In this example we had 10 films that contain arsenic and wanted to find one with a surface energy of 0.44 J/m², within 0.02 J/m². We calculated the surface energy with PBEsol in CP2K, one candidate at a time.

We began by looking up the mean nearest-neighbour distance of each candidate, which earlier calculations had already provided. These values are collected here.

```
candidate       crystal structure    film  mean nearest-neighbour distance (Å)
In6SbAs5(010)                  Cm  13.1 Å                                2.663
Hg2As3I(001)                 C2/c   4.2 Å                                2.594
CoNiAs2(001)                 Pnnm   3.6 Å                                2.327
AlAs(001)               rock salt  10.5 Å                                2.575
In3Sb2As(100)               I-4m2   9.1 Å                                2.748
YAsO4(110)               I4_1/amd   7.5 Å                                1.818
NiAs(10-10)             NiAs type  12.7 Å                                2.398
AlIn2As2P(010)               Imm2   6.2 Å                                2.534
CoAgAs4(010)               P2_1/c  12.0 Å                                2.335
CdGeAs2(110)                I-42d   8.4 Å                                2.491
```

Among films that contain arsenic, a larger mean nearest-neighbour distance had mostly gone together with a lower surface energy in earlier results. This pattern helped us decide which candidate to try.

As the first candidate we took YAsO4(110). The result was 0.88 J/m².

The last value was too high, so we looked for a larger mean nearest-neighbour distance. With 2.327 Å, CoNiAs2(001) fit, and it gave 0.93 J/m².

The result for CoNiAs2(001) moved away from the target, against the rule of thumb. So the mean nearest-neighbour distance was not all that mattered. We continued the search. Since the value was too high, the next candidate needed a larger mean nearest-neighbour distance. We took In3Sb2As(100) (2.748 Å), which gave 0.44 J/m².

This was the crystal we had been looking for, so the search stopped here.